Sc2Ge3Te6 (R3m): vary biaxial strain in the (0001) plane until the density is 5.753 g/cm³ (tolerance 0.008 g/cm³). Calculated with rev-vdW-DF2 using Quantum ESPRESSO. Runs are available only at -1, 0, +1 and +2 %.

The first calculation, at 0 %, gives 5.697 g/cm³.

The result is too low, and stretching a crystal usually lowers its density. That points to -1 %, which was run next and gives 5.751 g/cm³. The result is close enough to 5.753 g/cm³. Search ends.